For AlCdSbS4 (I-4), the pressure is to be found at which the density equals 3.820 g/cm³ within 0.030 g/cm³. To this end, a series of calculations is performed in SIESTA 5.4.2 with PBE. Runs were possible at 0, 1.5, 3, 4.5 and 6 GPa only, and the discussion below is confined to these settings.

The first calculation, at 0 GPa, gives 3.572 g/cm³.
At 1.5 GPa, the calculation gives 3.745 g/cm³. This setting was selected because the preceding value was too low and because pressure raises the density.
The previous step brought the value closer to the target without reaching it. Continuing in the same direction, a run at 4.5 GPa yields 4.030 g/cm³.
With the target bracketed by the runs at 1.5 GPa and 4.5 GPa, the next setting, 3 GPa, is taken from between them. It yields 3.896 g/cm³.
A linear interpolation between the results for 1.5 GPa and 3 GPa suggests that the target of 3.820 g/cm³ would be reached at approximately 2.2 GPa. These two settings are neighbours, however, and neither yields a result within the tolerance, so the search ends without a match. The closer of them is 1.5 GPa, with 3.745 g/cm³.